Looking for the right density among crystals of space group P3m1

In this exercise, we search 13 crystals of space group P3m1 for one with a density of 4.73 g/cm³, to within 0.20 g/cm³. Each candidate is calculated separately with PBE+rVV10L in VASP. Each candidate comes with a known mean atomic mass, shown in this table.

```
candidate  mean atomic mass (u)
Si5Ge3                       45
WTeS                        114
Hf2MoCN2                     82
Mo2SeS3                      61
WMoTe2Se2                   115
Mo2TeSeS2                    77
Si5Ge                        36
Ga3InTe4                    104
Si2Sn                        58
TiTeO                        64
TaWTe2Se2                   130
Si5Sn                        43
WMoTe2SeS                   108
```

Earlier results for crystals of space group P3m1 show that those with a higher mean atomic mass mostly have a higher density. We use this to guide the choice.

1. First we calculate Hf2MoCN2 and obtain 12.00 g/cm³.
2. Since we are above the target, we move to a lower mean atomic mass and try Si5Ge, with a mean atomic mass of 36 u. This gives 2.83 g/cm³.
3. Drawing a straight line through the last two points, we expect the target at a mean atomic mass of about 46 u. We pick Si5Ge3, whose mean atomic mass of 45 u is nearest, and get 3.46 g/cm³.
4. A straight line through the last two results puts the target at a mean atomic mass of about 63 u. Of the remaining candidates, TiTeO (64 u) comes nearest, and it gives 5.61 g/cm³.
5. A linear estimate gives a mean atomic mass of about 56 u for the target. The nearest remaining candidate is Si2Sn (58 u), which gives 3.89 g/cm³.
6. From a linear estimate based on the last two runs, the target should lie at a mean atomic mass near 61 u. The closest candidate left is Mo2SeS3, with 61 u. Its result is 5.41 g/cm³.

This is where the search stops without a match. Going by the results so far and the rule we used to pick candidates, the crystal we want should have a mean atomic mass between 58 u and 61 u. None of the untried candidates falls in that window. The closest we got was Mo2SeS3, with 5.41 g/cm³.